Target: a density of 6.71 g/cm³ ± 0.01 g/cm³ for ZnHgSe2 (P3m1). Setting varied: biaxial strain in the (10-10) plane. Method: r2SCAN in VASP 6.6.1. Runs are available only at -1.6, -0.8, 0, +0.8 and +1.6 %.

Run 1 at 0 %: 6.76 g/cm³.

The current value is too high, and stretching a crystal usually lowers its density. This points to +0.8 % as the next setting. It gives 6.71 g/cm³.

The value falls inside the tolerance, and the search ends here.